Screening crystals that contain aluminium for a target effective hole mass

This search identifies, among 13 crystals that contain aluminium, a crystal whose effective hole mass equals 0.58 mₑ within 0.04 mₑ, calculating one candidate at a time (PBEsol, VASP). The minimum direct gap of each candidate is known from earlier calculations, as listed below.

| candidate | minimum direct gap (eV) |
|---|---|
| AlGaS3 (R-3) | 1.810 |
| Al5B3N8 (Cm) | 4.173 |
| Al3Ga2In2Sb7 (I-4m2) | 0.405 |
| Al3GaSb4 (I-42m) | 0.935 |
| Al5AsP4 (Cm) | 1.665 |
| ScZnAlO4 (Imma) | 3.332 |
| Al2InP2N (Imm2) | 0.844 |
| AlPO4 (Pnma) | 5.517 |
| MgAl4HgO8 (F-43m) | 2.433 |
| AlGa5As6 (P31m) | 0.580 |
| Al2In3BN6 (P31m) | 0.833 |
| Al3Ga2InAs2P4 (P1) | 1.437 |
| Y3AlN4 (Cm) | 1.739 |

Earlier results for crystals that contain aluminium show that a larger minimum direct gap mostly goes with a larger effective hole mass, which guides the choice. The first candidate, Al5B3N8, gives 0.88 mₑ. The value is too high. ScZnAlO4, with a smaller minimum direct gap (3.332 eV), gives 1.14 mₑ. ScZnAlO4 departs from the expected trend, moving away from the target. Factors beyond the minimum direct gap matter, and the search continues. To lower the result, the next candidate has a smaller minimum direct gap: Al5AsP4 at 1.665 eV, yielding 0.36 mₑ. From a straight line through the last two points, the target lies at a minimum direct gap near 2.135 eV. We calculate MgAl4HgO8 (2.433 eV) and obtain 0.88 mₑ. The linear estimate is a minimum direct gap of about 1.990 eV. AlGaS3, whose minimum direct gap is 1.810 eV, comes nearest and gives 0.61 mₑ. This crystal meets the target of 0.58 mₑ, ending the search after five runs.